For CsPbI3 (cubic perovskite), the question is what pressure gives a change in volume per atom of -13.6 %, within 0.5 %. Runs at different settings were calculated in VASP 6.6.1 with PBE. No settings other than 1, 2, 3 and 4 GPa can be used in the calculations.

Starting at 4 GPa, the calculated value is -16.3 %. Since the first result was too low and it came from the setting at the very end of the range, the search had to move in the only direction left. This led to 2 GPa, which gave -10.0 %. A straight line through the last two runs reaches the target at about 3.1 GPa. The nearest setting available is 3 GPa, which gives -13.4 %. The result is within the tolerance, so the search is complete after three runs.